## Searching films that contain tantalum for a chosen density of states near the Fermi level

We have 13 films that contain tantalum. We want one whose density of states near the Fermi level is 0.37 states/eV per atom, give or take 0.02 states/eV per atom. Candidates are calculated one by one with PBEsol in VASP 6.6.1. The table shows the mean nearest-neighbour distance for every candidate, taken from earlier calculations.

```
candidate         crystal structure                     film  mean nearest-neighbour distance (Å)
Ta2NbP3(10-10)                    –  10 Å, Ta at the surface                               2.4798
TaNbW2Si8(010)                 Cmm2                    8.0 Å                               2.5305
Ta2W(100)                      Fmmm                    8.1 Å                               2.6425
TaWMo(001)                        –  14 Å, Mo at the surface                               2.6987
TaRe2(110)                   I4/mmm                    6.7 Å                               2.6296
HfTaNbC3(010)                  Imm2                    4.5 Å                               2.1581
Ta2Si(101)                   I4/mcm                    5.8 Å                               2.5562
TaCu(10-10)                    R-3m                    6.4 Å                               2.6049
TaNbCN(010)                    Pmm2                   11.0 Å                               2.1414
Hf3TaPd3Si2(001)                  –  11 Å, Ta at the surface                               2.5605
Ta3Nb2C5(010)                  Immm                    4.4 Å                               2.1319
TiTaC(11-20)                   P3m1                    7.6 Å                               2.0687
TaN(11-20)                  WC type                   10.2 Å                               2.1558
```

We use a rule from earlier results for films that contain tantalum. A larger mean nearest-neighbour distance usually comes with a higher density of states near the Fermi level. This guides the choice.

We begin with Ta2NbP3(10-10). It gives 0.48 states/eV per atom. Too high. The next candidate should have a smaller mean nearest-neighbour distance. We take HfTaNbC3(010) (2.1581 Å), which gives 0.39 states/eV per atom. HfTaNbC3(010) gives 0.39 states/eV per atom, which meets the target of 0.37 states/eV per atom. That took two runs.